Among 9 crystals with the zinc-blende structure, the one sought has a Debye temperature of 204 K, allowing 20 K. Its Debye temperature is obtained candidate by candidate with MACE-MPA-0 in MACE. The table lists the volume per atom for each candidate, known from earlier calculations.

```
candidate,volume per atom (Å³)
InN,16.2
BP,11.6
ZnO,12.4
BSb,18.6
AlP,20.7
BAs,13.9
BN,6.0
HgTe,37.1
InAs,29.7
```

In earlier results for crystals with the zinc-blende structure, crystals whose volume per atom is larger mostly had a lower Debye temperature. The search follows this rule within the family.

InN comes first. Its Debye temperature is 351 K.

Too high a value calls for a larger volume per atom. The candidate BSb, with 18.6 Å³, is calculated next and gives 402 K.

The rule of thumb fails for BSb, whose result moved away from the target. The search continues with this in mind, as volume per atom is not all that matters. With the result too high, AlP is chosen for its larger volume per atom of 20.7 Å³. It returns 529 K.

With AlP, the result moves the wrong way, which shows that volume per atom alone does not decide the outcome. Since the result exceeds the target, InAs follows, its volume per atom being larger at 29.7 Å³. The result is 212 K.

Here the crystal that was looked for is found, and no further candidates are needed.